Biaxial strain in the (0001) plane as a control of the minimum direct gap in GaAlP2 (P3m1)

At which biaxial strain in the (0001) plane does the minimum direct gap of GaAlP2 (P3m1) come to 2.23 eV, within 0.03 eV? We answer this with HSE06@PBE calculations in GPAW. All structures used here were relaxed beforehand with PBE. Calculations are available only at -2, -1, 0, +1 and +2 %.

Starting at 0 %, we obtain 2.32 eV. The value is too high. One run cannot indicate the direction, so we add a second run at −1 %, which gives 2.48 eV.

A straight line through the two most recent points meets the target near +0.6 %. The run at +1 %, the nearest possible setting, yields 2.16 eV. The search ends unsuccessfully: 0 % and +1 % are neighbours whose results enclose 2.23 eV, yet both miss the tolerance. Interpolating linearly gives about +0.6 %. Of the two, +1 % is closer, at 2.16 eV.

The runs described above are listed below in the order in which they were made.

| strain (%) | minimum direct gap (eV) |
|---|---|
| 0 | 2.32 |
| −1 | 2.48 |
| 1 | 2.16 |